At which thickness of a film with (11-20) faces does the band gap of AlBPN (P3m1) reach 2.351 eV, within 0.020 eV? We answer this with HSE06@PBE calculations in GPAW. The structures used here were obtained from an earlier relaxation with PBE. The accessible settings are restricted to 6.3, 7.9, 9.5 and 11.1 Å.

A first calculation at 6.3 Å returns 2.717 eV. The opening run at the edge of the range produced a value that is too high. With one side excluded, the search continues at 9.5 Å, which yields 2.363 eV. The search is complete after two runs, since this value matches the target within the tolerance.